Matching a set mean nearest-neighbour distance within crystals that contain ytterbium

This section looks for a crystal among 10 crystals that contain ytterbium whose mean nearest-neighbour distance is 2.522 Å, within 0.030 Å. Candidates are calculated one after another with MACE-MPA-0 in MACE. For each candidate, the table gives the mean atomic mass, which is known beforehand.

| candidate | structure | mean atomic mass (u) |
|---|---|---|
| YbH2 | Pnma | 58.36 |
| Ba2YbRuO6 | Fm-3m | 64.48 |
| RbYb2TlSe2S2 | R3m | 107.25 |
| YbBi2ClO4 | P4/mmm | 86.31 |
| YbYAl2O6 | P-3m1 | 41.19 |
| YbLaAl2O6 | P-3m1 | 46.19 |
| YbS | rock salt | 102.56 |
| Yb4SO3 | Pm-3m | 96.53 |
| YbNb2O6 | P4/mmm | 50.54 |
| YbZnS2 | R-3m | 75.64 |

The choice of candidates follows a pattern seen in earlier results for crystals that contain ytterbium: a higher mean atomic mass mostly comes with a larger mean nearest-neighbour distance.

A first calculation for YbS yields a mean nearest-neighbour distance of 2.828 Å. With the result too high, YbBi2ClO4 follows, having a lower mean atomic mass of 86.31 u. It gives 2.409 Å. A straight line through the last two results puts the target at a mean atomic mass of about 90.69 u. Of the remaining candidates, Yb4SO3 comes nearest (96.53 u), and it gives 2.509 Å. The search ends here, since this crystal meets the target of 2.522 Å.